Target: a substitution energy of 3.02 eV, within 0.10 eV. Candidates: 10 germanium-doped crystals. Method: PBEsol in the unnamed code, one crystal per run. The table below lists the change in volume per atom of each candidate, taken from earlier calculations.

| candidate | crystal structure | defect | change in volume (%) |
|---|---|---|---|
| GaAs | Pa-3 | Ge-doped, cell of 32 atoms | -0.273 |
| HfTiSi2 | Pmn2_1 | Ge-doped, cell of 32 atoms | 0.431 |
| AlGa7As8 | Pm | Ge-doped, cell of 32 atoms | 0.084 |
| Sn3N4 | P31c | Ge-doped, cell of 28 atoms | -2.473 |
| In2Si2O7 | Fd-3m | Ge-doped, cell of 44 atoms | 1.284 |
| Al4SbP3 | Cm | Ge-doped, cell of 32 atoms | 0.716 |
| TiTaSi4 | Amm2 | Ge-doped, cell of 30 atoms | 0.626 |
| GaAl3As4 | P-3m1 | Ge-doped, cell of 32 atoms | 0.652 |
| Li2PNO2 | Cmc2_1 | Ge-doped, cell of 36 atoms | 2.944 |
| OsAs2 | Pnnm | Ge-doped, cell of 24 atoms | 0.243 |

Among germanium-doped crystals, a larger change in volume per atom has mostly gone with a higher substitution energy in earlier results, and this guides which candidate to try next. Run 1: Ge-doped Al4SbP3, giving 1.83 eV. Too low. We move to a crystal with a larger change in volume per atom, namely Ge-doped In2Si2O7 (1.284 %), which gives 3.02 eV. This crystal meets the target of 3.02 eV within the tolerance, so it is the one we were looking for, found after two runs.